**Pressure required for a chosen density in WMoO6 (P4/mmm)**

Target: a density of 5.710 g/cm³ for WMoO6 (P4/mmm), to within 0.010 g/cm³, by varying the pressure. Calculations were done with PET-MAD-S 1.6 in UPET. We can carry out calculations at 0, 2.5, 5, 7.5 and 10 GPa, and at no other settings.

We started at 10 GPa, which gives 5.962 g/cm³.

The value so far is too high. Since pressure raises the density, the next run uses 7.5 GPa, which gives 5.904 g/cm³.

Linearly, the target should lie near −0.9 GPa. The closest setting available is 0 GPa, and it gives 5.716 g/cm³.

That meets the tolerance, and the search finishes after three runs.